Among 9 crystals that contain indium, the target is a maximum zone-centre phonon frequency without LO shift of 652 cm⁻¹ to within 20 cm⁻¹. Calculations use optB86b-vdW in VASP and treat one candidate at a time. Known values of mean atomic mass for all candidates:

| candidate | structure | mean atomic mass (u) |
|---|---|---|
| Sc2InN3 | P-3m1 | 41.13 |
| InC | P6_3/mmc | 63.42 |
| ScInN2 | R-3m | 46.95 |
| LuIn3 | Cu3Au type | 129.86 |
| LiIn2Pt | Heusler | 107.92 |
| GaInS2 | P-6m2 | 62.17 |
| Al2GaInN4 | P-42m | 36.82 |
| In2Sn | antifluorite | 116.12 |
| InAs | zinc blende | 94.87 |

Among crystals that contain indium, a higher mean atomic mass has mostly gone with a lower maximum zone-centre phonon frequency without LO shift in earlier results, and the search uses this as a guide.

1. The search begins with LiIn2Pt, which gives 298 cm⁻¹.
2. The result falls short of the target. Moving to a lower mean atomic mass, we take ScInN2 (46.95 u), which gives 577 cm⁻¹.
3. To bring the value up, Al2GaInN4 is chosen for its lower mean atomic mass of 36.82 u. It yields 663 cm⁻¹.

This crystal meets the target of 652 cm⁻¹, and the search stops here.